### Screening crystals that contain hafnium by density of states near the Fermi level

This search goes through 16 crystals that contain hafnium one at a time, calculating the density of states near the Fermi level with WC in FLEUR MaX-R8.1, until one reaches 0.27 states/eV per atom within 0.02 states/eV per atom. The crystal structures had been relaxed beforehand with PBEsol. Each candidate's mean atomic mass, already known, is given below.

```
candidate    structure  mean atomic mass (u)
LiHf2           I4/mmm                 121.3
Hf2Au           I4/mmm                 184.7
HfTaNbN3          P3m1                  82.4
HfTiSi2         Pmc2_1                  70.6
Hf3InN4          Pm-3m                  88.3
Hf3AlC           Pm-3m                 114.9
ScHfCo4          F-43m                  76.5
ZrHfCO            P3m1                  74.4
ZrHfNb2N4        P-6m2                  63.9
HfH2            I4/mmm                  60.2
HfTi2CN2         P-3m1                  52.4
HfTiCN          P4/mmm                  63.1
HfNi2      cubic Laves                  98.6
HfNi4Sn          F-43m                  88.7
HfSi2         fluorite                  78.2
HfFe2      cubic Laves                  96.7
```

The choice is guided by earlier results for crystals that contain hafnium: in these, a higher mean atomic mass usually comes with a higher density of states near the Fermi level.

First up is HfFe2: its density of states near the Fermi level comes out at 0.86 states/eV per atom.

The value is too high, so the next candidate, HfH2, has a lower mean atomic mass (60.2 u). It yields 0.17 states/eV per atom.

From the last two runs, a linear estimate points to a mean atomic mass of about 65.5 u. ZrHfNb2N4, with 63.9 u, is closest among the rest and yields 0.36 states/eV per atom.

That is too high, so next is a crystal with a lower mean atomic mass: HfTiCN, at 63.1 u. It gives 0.28 states/eV per atom.

That identifies the crystal sought, and no further candidates are needed.